The question is at which biaxial strain in its plane the film height of AlPN2 (single layer) reaches 3.547 Å, within 0.006 Å. I answer it with PET-OMat-S+D3(BJ) calculations in UPET 0.3.1. I can run the calculation at -0.8, 0, +0.8 and +1.6 % and at no other setting.

My first setting was 0 %, which gives 3.584 Å. This is above the target, but one run alone does not show the trend. The second run, at -0.8 %, gives 3.626 Å. A linear estimate from the last two points puts the target near +0.70 %. I ran the closest setting, +0.8 %, and got 3.546 Å. That is within tolerance, so I stopped there.